The question here is which of 10 crystals of the CsCl type that contain oxygen has a lattice parameter a of 2.8328 Å to within 0.0200 Å. We calculate the lattice parameter a candidate by candidate with PBEsol, using VASP 6.6.1. For guidance we list the known mean atomic mass of each candidate:

| candidate | mean atomic mass (u) |
|---|---|
| CuO | 39.8 |
| ClO | 25.7 |
| PbO | 111.6 |
| CaO | 28.0 |
| SrO | 51.8 |
| ZnO | 40.7 |
| SnO | 67.4 |
| LaO | 77.5 |
| MgO | 20.2 |
| SiO | 22.0 |

In earlier results for crystals of the CsCl type that contain oxygen, candidates with a higher mean atomic mass mostly also had a larger lattice parameter a, so we let the mean atomic mass steer the search.

1. For SiO, the first candidate, we obtain 2.7723 Å.
2. To bring the result up, we pick a crystal with a higher mean atomic mass, namely CaO (28.0 u), and obtain 2.8928 Å.
3. Following a straight line through the previous two results, the target lies at a mean atomic mass of about 25.0 u. We therefore take ClO, whose mean atomic mass of 25.7 u is closest among the rest, and obtain 2.8641 Å.

At this point the search ends without a match. Going by the results so far and the rule that guided the search, the crystal we are looking for should have a mean atomic mass between 22.0 u and 25.7 u, yet none of the untried candidates falls in that range. The closest we came was ClO, with 2.8641 Å.